Finding a wanted density among crystals of space group P4/mmm that contain platinum

The aim is to find, among 11 crystals of space group P4/mmm that contain platinum, a crystal whose density is 16.40 g/cm³ within 0.30 g/cm³. We use SCAN in VASP 6.6.1 and calculate one candidate at a time. Each candidate's mean atomic mass is available in advance, as listed below.

```
candidate	mean atomic mass (u)
PdPt	150.8
Fe2Ni9Pt	69.6
Pt2WMo	167.5
Co2Ni9Pt	70.1
Mn2Ni9Pt	69.4
NiPt	126.9
AuPt	196.0
PtRu	148.1
TiAlPt2	116.3
FePt	125.5
NiPt2Ru	137.5
```

The choice is guided by a trend seen in earlier results for crystals of space group P4/mmm that contain platinum: a higher mean atomic mass mostly means a higher density.

First we calculate NiPt2Ru and obtain 17.15 g/cm³.

Since the value is too high, we move to NiPt, which has a lower mean atomic mass (126.9 u). The result is 16.54 g/cm³.

So this is the crystal that matches the target of 16.40 g/cm³, and the search ends.